This search looks for the biaxial strain in the (001) plane that brings the in-plane stress of YSc3Al2N6 (C2) to 5.070 GPa, to within 1.000 GPa, using r2SCAN in the unnamed code. Because runs can only be performed at -2, -1, +1 and +2 %, the question comes down to choosing among these settings.

To begin with, a run at −1 % gives −5.237 GPa. So far the result is too low. Physics offers a guide here: more stretching needs more tensile stress. Following that hint, the next run uses +2 % and yields 9.306 GPa. A straight line through the last two runs reaches the target at about +1.1 %. The nearest available setting is +1 %, which gives 4.847 GPa. That falls inside the tolerance, which brings the search to a close.